Calculations with PBEsol in CP2K were used to determine the strain along a shortest lattice vector under uniaxial stress for which W2MoSeS5 (single layer) reaches a minimum direct gap of 1.803 eV, within 0.005 eV. The available runs are restricted to -1, -0.5, 0, +0.5 and +1 %, and intermediate settings were not computed.

A first calculation at 0 % yields 1.767 eV. As the result is too low and the direction is not yet known, a second run at +1 % followed, giving 1.720 eV. A linear estimate from the last two runs points to about -0.77 %. We used -1 %, as near to this as possible, and found 1.813 eV. With the target between the values at -1 % and 0 %, we tried -0.5 %, between the two, which yields 1.790 eV. No setting meets the tolerance. The target of 1.803 eV lies between the results at the neighbouring settings -1 % and -0.5 %, but neither is close enough. The nearest is -1 %, with 1.813 eV, and a straight line between the two results reaches the target at about -0.78 %.